For LaYAl2O6 (R32), the biaxial strain in the (0001) plane that brings the in-plane stress to -9.9 GPa within 0.9 GPa was sought through calculations with PBE in VASP 6.6.1. Runs are restricted to the settings -2, -1, +1 and +2 %.

At +1 %, the first calculation yielded 4.3 GPa. Because more stretching needs more tensile stress, a value that is too high indicates on which side the next setting should lie. Accordingly, -1 % was tried, with a result of -4.6 GPa. By a linear estimate, the target is reached at about -2.2 %. The run at the nearest setting, -2 %, yielded -9.5 GPa. As this falls within the tolerance, no further settings were examined.